For Ca2TiSiO6 (Fm-3m), the minimum direct gap is to be brought to 2.75 eV, within 0.02 eV, by varying the biaxial strain in the (001) plane. Calculations with r2SCAN in VASP 6.6.1 supply the values. Calculations are available only at 0, +1.5, +3 and +4.5 %.

The first run, at 0 %, gives 2.88 eV.

A value too high at the extreme setting leaves settings on one side only. Of these, +1.5 % comes next. Its result is 2.75 eV. This meets the tolerance. The search is complete.